# Screening crystals of space group P6_3/mmc by Fermi velocity

Which of 8 crystals of space group P6_3/mmc has a Fermi velocity of 3.32 ×10⁵ m/s, within 0.50 ×10⁵ m/s? We calculate the Fermi velocity for one candidate at a time, using r2SCAN in GPAW. The crystal structures were relaxed beforehand with PBEsol, a different method from the one used for these values.

Each candidate comes with a known mean atomic mass, as listed here.

```
candidate  mean atomic mass (u)
AlSb                      74.37
FeSi                      41.97
CoSi                      43.51
Ag                       107.87
CuF                       41.27
Au                       196.97
Pd                       106.42
NiSi                      43.39
```

In earlier results for crystals of space group P6_3/mmc, crystals with a higher mean atomic mass mostly show a higher Fermi velocity. The choice of candidate follows this trend.

We begin with CuF. Its Fermi velocity comes out as 1.53 ×10⁵ m/s. That is too low, so next we pick a crystal with a higher mean atomic mass: AlSb, at 74.37 u. It gives 5.51 ×10⁵ m/s. Drawing a straight line through the last two results, we expect the target near a mean atomic mass of 56.16 u. The closest remaining candidate is CoSi at 43.51 u, and it gives 3.61 ×10⁵ m/s. That value is near enough to the target, and we stop here with this crystal.